## Finding the biaxial strain in the (0001) plane that gives HfAl2 (P6_3/mmc) its wanted mean nearest-neighbour distance

For HfAl2 (P6_3/mmc), we search for the biaxial strain in the (0001) plane that brings the mean nearest-neighbour distance to 2.7629 Å, within 0.0020 Å. Each run uses r2SCAN in VASP 6.6.1. Only the settings 0, +1, +2 and +3 % are available for a run, and the search stays within them.

At +3 %, the first calculation yields 2.7698 Å. At this point the value is too high. The next run uses +2 %, because stretching a crystal usually moves its atoms apart, and it gives 2.7636 Å. This meets the target of 2.7629 Å within the tolerance, after two runs in total.